## Effective hole mass of crystals that contain sulfur: search for a set value

We seek, among 16 crystals that contain sulfur, one whose effective hole mass is 1.310 mₑ within 0.060 mₑ, calculating the effective hole mass of one candidate at a time with PBEsol in GPAW. The geometries used here come from a relaxation with r2SCAN.

Band gap of the candidates, from earlier calculations:

```
candidate     structure  band gap (eV)
Sc2CuAgS4         I-42m            1.4
NaAgGeS3           P2_1            1.4
Pb6Te3SeS2           Cm            0.6
VCu3SeS3            R3m            0.9
BePb2SeS2          P3m1            0.6
Ga2CuAuS4           I-4            0.3
BaTiS3             P3m1            0.6
Zn2Cd2TeSe2S         P2            0.5
Zn3CdHg2S6           Cm            0.6
InTlTeS4            I-4            1.0
VCu3Se3S            R3m            0.8
Li2BeSnS4           I-4            2.5
Zn3Cd5Se4S4          Cm            0.7
In2TeS4            I4/m            1.3
Lu2BeP2S          P-6m2            0.8
GaCuSeS             P-4            0.4
```

Earlier results for crystals that contain sulfur show that those with a larger band gap mostly have a larger effective hole mass. This guides the choice among the candidates.

1. First candidate: Zn3Cd5Se4S4, with an effective hole mass of 0.233 mₑ.
2. Too low. Next candidate, larger in band gap: Sc2CuAgS4 (1.4 eV), with 1.270 mₑ.

The result matches the target 1.310 mₑ, so this is the crystal looked for. The search stops after two runs.